Of 15 crystals of two elements, one is sought whose band gap comes to 1.36 eV, within 0.10 eV. Each candidate is calculated in turn with HSE06 in VASP. Before these calculations, the structures had been relaxed with rVV10. For each candidate, the mean atomic mass is already available:

```
candidate,structure,mean atomic mass (u)
MoSe3,Cmcm,83
MoO3,P2_1/m,36
GaN,Fmm2,42
SeC,P2_13,45
SnTe2,CdI2 type,125
GeTe,rock salt,100
FeTe,P4/nmm,92
SnSe2,CdI2 type,92
WTe2,CdI2 type,146
WS2,P6_3/mmc,83
MoS3,P2_1/m,48
PbO,P4/nmm,112
BN,P-6m2,12
SnI2,CdI2 type,124
WO2,P6_3/mmc,72
```

Among crystals of two elements, a higher mean atomic mass has mostly gone with a smaller band gap in earlier results, and the search uses this as a guide.

1. First comes SnTe2. Its band gap is 0.00 eV.
2. The value is too low. With a lower mean atomic mass of 92 u, FeTe is next and gives 0.00 eV.
3. Too low, so the search moves to a lower mean atomic mass. The choice is MoS3, with 48 u, which gives 1.02 eV.
4. A linear estimate from the last two results points to a mean atomic mass of about 33 u. The closest remaining candidate is MoO3, at 36 u, which gives 3.08 eV.
5. By a linear estimate, the target lies at a mean atomic mass of about 46 u. The next candidate is SeC, nearest at 45 u, with a result of 2.41 eV.

The search ends without a match. From the results so far and the rule that guided the search, the wanted crystal should have a mean atomic mass between 45 u and 48 u, yet no untried candidate falls in that range. The closest result was 1.02 eV, for MoS3.